## Finding the pressure that gives PdTe2 (Pa-3) a target volume per atom

This entry searches for the pressure at which PdTe2 (Pa-3) has a volume per atom of 23.59 Å³, within 0.05 Å³. All runs use PBEsol in Quantum ESPRESSO. Runs are available only at 0, 1, 2, 3 and 4 GPa.

The first run is at 0 GPa. It gives 23.93 Å³. So far the value is too high. The search moves to 2 GPa because pressure lowers the volume per atom. Result: 23.44 Å³. A straight line through the two latest runs meets the target at about 1.4 GPa. At 1 GPa, the nearest setting, the run gives 23.68 Å³. Settings 1 GPa and 2 GPa bracket the target of 23.59 Å³. Both miss the tolerance. 1 GPa comes closest, with 23.68 Å³. The target would be reached at about 1.4 GPa on a straight line between them.